Calculations with PET-OMat-S in UPET are used to find, among 9 films that contain iodine, one with a surface energy of 0.09 J/m² within 0.02 J/m². Each calculation treats a single candidate.

From earlier calculations, the mean nearest-neighbour distance of the candidates is as follows.

| candidate | crystal structure | film | mean nearest-neighbour distance (Å) |
|---|---|---|---|
| CsBaI3(010) | Pnma | 10.5 Å | 3.48 |
| RbKIBr(110) | P4/mmm | 14.1 Å | 3.50 |
| BaZrPI(11-20) | R3m | 6.1 Å | 2.81 |
| LaI(11-20) | NiAs type | 4.0 Å | 3.35 |
| SrZrPI(11-20) | R3m | 4.0 Å | 2.72 |
| MgHf2IN3(110) | P4/mmm | 6.7 Å | 2.29 |
| SrLaI4(001) | C2/c | 9.3 Å | 3.27 |
| KMgNiIO6(11-20) | P312 | 10.4 Å | 2.02 |
| KTlI2(110) | P4/mmm | 15.3 Å | 3.62 |

The selection relies on a trend found earlier for films that contain iodine: a larger mean nearest-neighbour distance mostly accompanies a lower surface energy.

For LaI(11-20), the first candidate, the calculation gives 0.49 J/m². The value lies above the target. Choosing a larger mean nearest-neighbour distance, the next candidate is KTlI2(110) at 3.62 Å, giving 0.09 J/m². The crystal thus meets the target of 0.09 J/m², and no further candidate is examined.